# Matching a target volume per atom within a set of crystals of three elements

Using PBE in the unnamed code, we work through 12 crystals of three elements, one at a time, in search of a volume per atom of 11.61 Å³ within 0.50 Å³. The table below lists the known mean atomic mass of every candidate.

| candidate | structure | mean atomic mass (u) |
|---|---|---|
| Lu3Pb3As2 | Pmmm | 162.0 |
| Na4AlO | P4/mbm | 22.5 |
| Li2GaC6 | F-43m | 17.3 |
| ZnBe4Se | P6/mmm | 30.1 |
| KSr3Mg | P6/mmm | 65.3 |
| In3PS3 | P6mm | 67.4 |
| Cd3HgO4 | Pm-3m | 75.2 |
| BeGeF4 | Cmmm | 26.3 |
| SnPb2O3 | P4/nmm | 96.9 |
| LuSc2N3 | P6/mmm | 51.2 |
| TaSiO4 | P6/mmm | 45.5 |
| TaNb2N3 | R-3m | 68.1 |

Earlier results establish a rule that holds for crystals of three elements: the mean atomic mass and the volume per atom mostly rise together. This rule steers the search.

For the first candidate, LuSc2N3, the calculation yields 13.06 Å³. The result is too high. A lower mean atomic mass points to TaSiO4, with 45.5 u, and the calculation gives 14.08 Å³. For TaSiO4, the result departs from the target despite the rule of thumb. The mean atomic mass alone does not determine the outcome. We continue with ZnBe4Se, whose mean atomic mass is lower at 30.1 u, because the last result is too high. This yields 12.18 Å³. A linear estimate from the last two results places the target near a mean atomic mass of 25.5 u. The nearest remaining candidate is BeGeF4 (26.3 u), which yields 11.53 Å³. With this value within the tolerance, the search has found its crystal after four runs.